Identification of a crystal with a given minimum direct gap among crystals that contain carbon

Among 10 crystals that contain carbon, one is sought whose minimum direct gap equals 0.993 eV to within 0.100 eV. Candidates are calculated in turn with BLYP, using SIESTA. Before these calculations, the structures were relaxed with a different method, PBEsol. The following table gives the mean atomic mass of every candidate, which is available beforehand:

| candidate | structure | mean atomic mass (u) |
|---|---|---|
| ZrSiC2 | P6_3mc | 36 |
| HfSi3C4 | P3m1 | 39 |
| Si4PbC5 | I-4m2 | 38 |
| CaH2CClO3 | C2/m | 17 |
| Al4C3 | R-3m | 21 |
| Si4SnC5 | I-4m2 | 29 |
| SiC | P6_3mc | 20 |
| CaH2CS3Cl | C2/m | 23 |
| TiSi3C4 | P3m1 | 23 |
| SiC | R3m | 20 |

Within crystals that contain carbon, earlier calculations show that a smaller minimum direct gap mostly accompanies a higher mean atomic mass. Candidates are chosen with this in mind.

1. For Al4C3, the first candidate, the calculation yields 2.260 eV.
2. A higher mean atomic mass is called for, as the last value was too high. For Si4SnC5, with a mean atomic mass of 29 u, the calculation gives 1.495 eV.
3. According to a linear estimate, a mean atomic mass of approximately 34 u should meet the target. The nearest of the remaining crystals is ZrSiC2, whose mean atomic mass is 36 u, and the calculation gives 0.964 eV.

Its value lies within the tolerance, and this crystal is accordingly the one that was sought. The search required three runs.